The question here is at which biaxial strain in the (001) plane the minimum direct gap of TaTlO4 (Cmc2_1) reaches 0.921 eV, within 0.020 eV. I answered it with PBE calculations in ABINIT. Runs are possible only at the following settings: -1.6, -0.8, 0, +0.8 and +1.6 %.

The first run, at -1.6 %, gives 1.169 eV. A value above the target at the end of the range leaves only one direction open. The run with -0.8 % comes next and gives 1.091 eV. The last two runs define a straight line. This line reaches the target at roughly +0.94 %. The run at the nearest setting, +0.8 %, gives 0.933 eV. This value is close enough to 0.921 eV. No further runs are needed.

The following table gives each run in the order of calculation.

| strain (%) | minimum direct gap (eV) |
|---|---|
| -1.6 | 1.169 |
| -0.8 | 1.091 |
| 0.8 | 0.933 |